To find the pressure for which the minimum direct gap of ZnSe (zinc blende) is 1.864 eV (within 0.006 eV), I ran a series of r2SCAN calculations in the unnamed plane-wave code. Only 0, 0.5, 1 and 2 GPa can be used as settings.

The first run, at 1 GPa, gives 1.932 eV. The value is too high. Since one run alone does not indicate the direction, I tried 2 GPa next and obtained 1.992 eV.

A straight line through the last two runs reaches the target at about -0.13 GPa. The nearest available setting is 0 GPa, which gives 1.868 eV. This is within the tolerance of the target, so I stopped the search here.